**Search across crystals of two elements for a given longitudinal speed of sound**

Which of the 9 crystals of two elements has a longitudinal speed of sound of 5.2 km/s, to within 0.2 km/s? The longitudinal speed of sound is calculated for one candidate at a time with AM05 in SIESTA 5.4.2.

The mean atomic mass of each candidate is already known and is listed below.

| candidate | mean atomic mass (u) |
|---|---|
| NbN (rock salt) | 53.46 |
| CsI (CsCl type) | 129.91 |
| GaP (zinc blende) | 50.35 |
| LuAu (CsCl type) | 185.97 |
| NaPb3 (Cu3Au type) | 161.15 |
| InN (zinc blende) | 64.41 |
| AlP (zinc blende) | 28.98 |
| ZrO2 (P4_2/nmc) | 41.07 |
| BP (zinc blende) | 20.89 |

Among crystals of two elements, a higher mean atomic mass has mostly gone with a lower longitudinal speed of sound in earlier results. The search uses this to decide which candidate to try.

For the first candidate, GaP, the result is 6.2 km/s. Too high. The next choice is NbN, whose mean atomic mass of 53.46 u is higher, and it yields 7.9 km/s. This goes against expectation: NbN brings the value further from the target, so factors other than the mean atomic mass play a part. The search proceeds. As the value exceeds the target, a crystal with a higher mean atomic mass is chosen next. This is CsI, at 129.91 u, and the result is 2.2 km/s. The last result is short of the target, so the search moves to InN, which has a lower mean atomic mass (64.41 u). It returns 5.3 km/s. As this falls within the tolerance, the search ends with this crystal after four runs.